A search is made among 9 crystals of space group P3 that contain oxygen for a lattice parameter c of 8.68 Å, within 0.02 Å. One candidate at a time is calculated, with PBE in CP2K.

The candidates, with their known mean atomic mass:

| candidate | mean atomic mass (u) |
|---|---|
| ZrSi2GeO8 | 29.00 |
| Si2GeSnO8 | 31.29 |
| TiSi2SnO8 | 29.23 |
| WSiGe2O8 | 40.43 |
| HfSi2GeO8 | 36.27 |
| SiGe3O8 | 31.16 |
| Si2GePbO8 | 38.67 |
| Si2SnCO8 | 26.24 |
| SiGe2SnO8 | 35.00 |

Earlier results for crystals of space group P3 that contain oxygen show that those with a higher mean atomic mass mostly have a larger lattice parameter c. This was used to guide the choice.

First candidate: ZrSi2GeO8. Result: 9.37 Å.

The value lies above the target. A lower mean atomic mass is therefore sought, and Si2SnCO8, at 26.24 u, gives 8.67 Å.

The crystal sought has been found.